Sought: which of 10 films with (0001) faces has a band gap of 2.178 eV, within 0.200 eV. The band gap is calculated with PBE in Quantum ESPRESSO, one candidate at a time. Values of mean nearest-neighbour distance from earlier calculations are given for each candidate in the table below.

```
candidate     crystal structure    film  mean nearest-neighbour distance (Å)
ZnSnO3(0001)                R-3   4.8 Å                               1.9503
Sc2O3(0001)               P-3m1  11.1 Å                               2.1204
ScHf3(0001)            P6_3/mmc   5.0 Å                               2.9216
Li(0001)                    hcp  10.2 Å                               2.9636
LiTaO3(0001)                R-3   9.7 Å                               1.9459
In2O3(0001)                R-3c  12.3 Å                               2.1060
ScInO3(0001)                R-3   4.8 Å                               2.0305
Sn3N4(0001)              P6_3/m   6.9 Å                               2.0162
AlP(0001)                  R-3m   6.6 Å                               2.2529
Cu3Sn(0001)            P6_3/mmc  10.8 Å                               2.6411
```

Previous results for films with (0001) faces indicate that a larger mean nearest-neighbour distance mostly comes with a smaller band gap. Candidates were chosen with this in mind.

LiTaO3(0001) is calculated first. Its band gap comes out as 4.582 eV.

To bring the result down, Cu3Sn(0001) is calculated next, with a larger mean nearest-neighbour distance of 2.6411 Å. It gives 0.000 eV.

The last two results, joined by a straight line, point to a mean nearest-neighbour distance of about 2.3106 Å. Nearest among those left is AlP(0001) (2.2529 Å), which gives 2.170 eV.

The target of 2.178 eV is met by this crystal. The search is complete after three runs.